We ask at which pressure the lattice parameter c of TiNb (R-3m) reaches 13.726 Å within 0.030 Å, and answer this with PET-OMat-S calculations in UPET. We compute this quantity only at 0, 2.5, 5 and 10 GPa.

The search begins at 5 GPa, which yields 13.922 Å.

So far the value is too high. The known trend that pressure usually shortens the lattice parameters points toward 10 GPa, and the run there produces 13.728 Å.

The result meets the tolerance, and no further runs are needed.